### Matching a desired ionisation energy within films with (110) faces

This study searches 10 films with (110) faces for an ionisation energy of 6.6 eV within 0.1 eV. Each candidate is evaluated in turn with r2SCAN as implemented in GPAW 26.7.0. The table below gives the band gap of each candidate, taken from previous calculations.

| candidate | crystal structure | film | band gap (eV) |
|---|---|---|---|
| GaCuSe2(110) | I-42d | 7.9 Å | 1.43 |
| SiGe(110) | zinc blende | 15.7 Å, H-capped | 1.10 |
| SiGeO4(110) | C222_1 | 14.9 Å | 5.00 |
| TiRhAs(110) | – | 8 Å, As at the surface | 0.15 |
| LaVO4(110) | I4_1/amd | 7.9 Å | 3.27 |
| Zn3SO2(110) | Cmc2_1 | 15.3 Å | 2.10 |
| Si3Sn(110) | C2/m | 3.9 Å, H-capped | 3.26 |
| Al7As5P2(110) | – | 14 Å, P at the surface | 1.19 |
| BP(110) | zinc blende | 9.6 Å | 0.73 |
| Na3Sb(110) | Fm-3m | 5.3 Å | 0.58 |

Earlier results for films with (110) faces indicate that those with a larger band gap mostly also have a higher ionisation energy, and this trend guides the choice of candidates.

The search starts with LaVO4(110), yielding 7.4 eV. As this exceeds the target, a crystal with a smaller band gap is chosen next: Zn3SO2(110), with 2.10 eV, which gives 6.6 eV. The result agrees with 6.6 eV within the tolerance, so this crystal is the one sought.